Using PBEsol in Quantum ESPRESSO, we search for the pressure at which the lattice parameter a of Ni3Si (Cu3Au type) equals 3.4510 Å within 0.0010 Å. In this exercise, calculations are limited to 0, 1.5, 3 and 6 GPa.

The calculation at 0 GPa comes out at 3.4612 Å.

We move to 3 GPa, since the value so far is too high and pressure usually shortens the lattice parameters. This run gives 3.4472 Å.

A linear estimate based on the last two runs points to about 2.2 GPa. We take the nearest available setting, 1.5 GPa, which gives 3.4541 Å.

None of the available settings works. The results for the neighbouring settings 1.5 GPa and 3 GPa lie on either side of 3.4510 Å, each outside the tolerance. The best we can offer is 1.5 GPa, at 3.4541 Å. A straight line between the two results gives about 2.2 GPa for the target.